### SnSeS (P2/m): volume per atom controlled by strain along [001] under uniaxial stress

The target is a volume per atom of 23.95 Å³ for SnSeS (P2/m), to within 0.02 Å³. The setting varied is strain along [001] under uniaxial stress, and each run uses MACE-MPA-0+D3(BJ) in MACE 0.3.16. Calculations are available only at the following settings: 0, +1, +2 and +3 %.

Starting at 0 % yields 23.83 Å³. It is known that stretching a crystal usually gives it more volume. With the current value too low, the next run uses +2 % and yields 24.06 Å³.

A straight line through the last two runs reaches the target at about +1.0 %. The nearest available setting is +1 %, which gives 23.94 Å³. That result meets the target of 23.95 Å³ within the tolerance, so no further runs are needed.